Screening crystals that contain lithium for a given density of states near the Fermi level

The question is which of 10 crystals that contain lithium has a density of states near the Fermi level of 0.87 states/eV per atom, within 0.02 states/eV per atom. The density of states near the Fermi level was calculated for one candidate at a time, with RPBE in VASP. Before these calculations, the structures were relaxed with a different method, PBEsol. Below, the candidates are listed with their mean atomic mass, known in advance.

| candidate | mean atomic mass (u) |
|---|---|
| Li3As (Cu3Au type) | 24 |
| Li4In2CoCu (R3m) | 47 |
| LiPtRhBi (F-43m) | 128 |
| Li4ZnIn2Co (R3m) | 48 |
| Li7Mg (P-6m2) | 9 |
| Li3Cu3AsP (P3m1) | 40 |
| Li4In2CoAu (R3m) | 64 |
| LiLaZn4Ge4 (P4mm) | 70 |
| Ca3Li3CdPb (R-3m) | 58 |
| LiIr (WC type) | 100 |

For crystals that contain lithium, previous results indicate that the mean atomic mass and the density of states near the Fermi level tend to rise together: where the mean atomic mass is higher, the density of states near the Fermi level is mostly higher as well. This informs the order of candidates.

Starting with Ca3Li3CdPb, the result is 0.75 states/eV per atom. Too low, so LiLaZn4Ge4 was next, as its mean atomic mass of 70 u is higher. The result was 0.19 states/eV per atom. The result for LiLaZn4Ge4 moved away from the target, against the rule of thumb, so the mean atomic mass is evidently not all that counts. Since the result is below the target, I chose a crystal with a higher mean atomic mass, namely LiPtRhBi (128 u), which gave 0.88 states/eV per atom. That matches the target of 0.87 states/eV per atom, so this crystal is the one looked for.